To find the pressure at which the lattice parameter b of Al4GaBN6 (Cm) is 3.0608 Å, within 0.0030 Å, I ran a series of calculations with PET-OMat-S in UPET. I should add that I can only run the calculations at 0, 3, 6 and 9 GPa and at nothing in between.

The first setting was 0 GPa, with a result of 3.0677 Å. Since the value was too high and pressure usually shortens the lattice parameters, the sensible next step was 3 GPa. It gave 3.0518 Å. The search ended without a match. The target of 3.0608 Å lies between the results for the neighbouring settings 0 GPa and 3 GPa, but neither comes within the tolerance. 0 GPa is the closer one, giving 3.0677 Å. Interpolating linearly between the two, the target would be reached at about 1.3 GPa.